Finding the biaxial strain in its plane at which TaWMoS6 (single layer) has the required work function

This section looks for the biaxial strain in its plane at which the work function of TaWMoS6 (single layer) is 5.821 eV, within 0.007 eV. All runs use PBEsol in GPAW. Calculations can be carried out only at the following settings: -1.2, 0, +1.2 and +2.4 %.

Starting at 0 %, the result is 5.779 eV. Since the value is too low and a single run gives no direction, a second run follows at +2.4 %, giving 5.843 eV. Next, a linear estimate through the last two runs gives about +1.6 %, so the run is made at +1.2 %, the nearest available. It gives 5.809 eV. Between the neighbouring settings +1.2 % and +2.4 % lies the target of 5.821 eV, but neither result is within the tolerance. The nearest result belongs to +1.2 %, at 5.809 eV. Interpolating linearly between the two gives about +1.6 % as the point where the target would be reached.